For Al12NiAgRh2 (I4/mmm), we look for the pressure that gives a volume per atom of 14.273 Å³ (within 0.040 Å³). Calculations with r2SCAN in the unnamed plane-wave code will tell us. The answer must come from the settings we can actually run. Those are 0, 2, 4, 6 and 8 GPa, and only those.

The first run is at 0 GPa. It gives 14.944 Å³. We are too high at the moment. Recall that pressure lowers the volume per atom. This points us to 4 GPa, which gives 14.484 Å³.

A linear estimate gives about 5.8 GPa. We pick 6 GPa, the closest available setting. The run gives 14.282 Å³. This is within the tolerance, and the search ends. In total we made three runs.

The runs above are summarised below. Read the table from top to bottom to follow the order of work.

| pressure (GPa) | volume per atom (Å³) |
|---|---|
| 0 | 14.944 |
| 4 | 14.484 |
| 6 | 14.282 |